At which share of Sb replaced by P does the mean nearest-neighbour distance of InAlSb2 (R3m) reach 2.4100 Å, within 0.0040 Å? We answer this with calculations using PET-OMat-S+D3(BJ) in UPET 0.3.1. Only the settings 0, 16.7, 50, 83.3 and 100 % can be used for the runs, so we have to pick from this list.

We start at 100 % and get 2.4010 Å.

Here is what we know so far: the first run used the end of the range, and its value is too low. The remaining settings all lie on one side of it. Trying 50 % next, we get 2.4864 Å.

Since the results at 50 % and 100 % are on either side of the target, we pick 83.3 %, between the two. This gives 2.4233 Å.

Between 83.3 % and 100 % there are no other settings to try, and the target of 2.4100 Å falls between their results. Neither result is within the tolerance, though. The best we have is 100 %, at 2.4010 Å. A straight-line estimate puts the target at about 93 %.